### Search over biaxial strain in the (0001) plane for a target density of Ta2Nb2WC5 (R-3m)

Target: density of Ta2Nb2WC5 (R-3m) equal to 12.45 g/cm³ (tolerance 0.03 g/cm³). Varied: biaxial strain in the (0001) plane. Method: PBEsol, Quantum ESPRESSO. No runs are provided outside the set -2, -1, 0, +1 and +2 %.

The first run, at 0 %, gives 12.15 g/cm³. Value so far: too low. Physically, stretching a crystal usually lowers its density. The search therefore moves to −1 %, with the result 12.30 g/cm³. The last two runs, joined by a straight line, give an estimate of −2.0 %. At −2 %, the nearest setting available, the result is 12.44 g/cm³. This value meets the target within the tolerance, and the search is finished after three runs.